### Target mean nearest-neighbour distance of Ga2Ge2Te5 (P-3m1) by varying the biaxial strain in the (0001) plane

Using CP2K and LDA, we sought the biaxial strain in the (0001) plane at which the mean nearest-neighbour distance of Ga2Ge2Te5 (P-3m1) comes to 2.806 Å, with a tolerance of 0.002 Å. No setting other than -2, -1, 0, +1 and +2 % can be run.

The run at 0 % comes first and gives 2.793 Å. The current value is too low. Stretching a crystal usually moves its atoms apart, so +2 % is the next choice, and it gives 2.818 Å.

From a straight line through the last two runs, the estimate is +1.0 %. The run at +1 %, nearest to it, gives 2.805 Å. That is within tolerance, so no further run is needed. The search took three runs.